### Using biaxial strain in the (0001) plane to adjust the band gap of Ge3N4 (P6_3/m)

The question is this. At which biaxial strain in the (0001) plane does the band gap of Ge3N4 (P6_3/m) reach 2.94 eV, within 0.03 eV? We answer it with calculations using r2SCAN in VASP 6.6.1. These results rest on structures relaxed with PBEsol, which is another method than the one used here. Only a fixed set of settings can be run: -1.5, -0.75, 0, +0.75 and +1.5 %.

A first calculation at +1.5 % gives 2.32 eV. The opening run, at one extreme of the settings, fell short of the target. Because of this, only settings on one side are left. We try 0 % next and obtain 2.68 eV. Following the straight line through the last two runs leads to about -1.08 %. So the next run is at -0.75 %, which yields 2.83 eV. A linear estimate from the last two runs puts the target at about -1.30 %. The closest setting we can use is -1.5 %, and it gives 2.94 eV. The result lies within the tolerance, so no further runs are needed.